I searched 14 crystals of space group P-4m2 for a Debye temperature of 381.93 K, allowing 10.00 K. The calculations were made with PBEsol in VASP, one candidate after another. Earlier calculations provide the volume per atom for all of the candidates, which I list here.

```
candidate   volume per atom (Å³)
AlBP2                       15.7
AlIn3As4                    26.8
CdSnP2                      25.1
MgCd3S4                     24.2
GaBSb2                      22.8
Al3CuP2Se2                  20.9
Si7Sn                       21.6
Zn3CdO4                     12.8
ZrTiCo2Sb2                  17.4
GaIn2As2P                   25.3
Y2O3                        15.3
GaInN2                      13.3
AlGa3Sb4                    28.8
ScAlP2                      22.9
```

For crystals of space group P-4m2, earlier results indicate that the Debye temperature is mostly lower where the volume per atom is larger. The choice of candidates followed this. For MgCd3S4, the first candidate, the result was 236.64 K. That is too low, so I took a crystal with a smaller volume per atom next: ZrTiCo2Sb2, with a volume per atom of 17.4 Å³. It gave 410.57 K. The result being too high, the next candidate was Al3CuP2Se2, which has a larger volume per atom (20.9 Å³). It gave 378.27 K. This is the crystal sought. The search took three runs in total.